# A target Young's modulus among crystals of space group P4/nmm

The question: which of 15 crystals of space group P4/nmm has a Young's modulus of 66.18 GPa, within 10.00 GPa? We calculate the Young's modulus with PET-OMAD-S in UPET 0.3.1, one candidate at a time. For reference, these are the mean nearest-neighbour distances of the candidates from earlier calculations.

| candidate | mean nearest-neighbour distance (Å) |
|---|---|
| HfAu | 2.8270 |
| RbLiSe | 2.8980 |
| NaMgAs | 2.7774 |
| NaInSi | 2.8706 |
| CsLiSe | 2.9494 |
| RbMgBi | 3.2419 |
| KLiSe | 2.8493 |
| TaNbC2 | 2.2023 |
| CaMgSi | 2.8423 |
| BaIn2 | 3.2333 |
| TaSiGe | 2.5964 |
| KPbSb | 3.3001 |
| SrClF | 2.6660 |
| TiMo2N | 2.1939 |
| CaClF | 2.5314 |

For crystals of space group P4/nmm, earlier results suggest a simple rule: a larger mean nearest-neighbour distance mostly means a lower Young's modulus. We follow it here.

We begin with NaMgAs, which gives 46.93 GPa. The value is too low. Going to a smaller mean nearest-neighbour distance, the next candidate is SrClF at 2.6660 Å, giving 66.91 GPa. That is within the tolerance, so the search is over.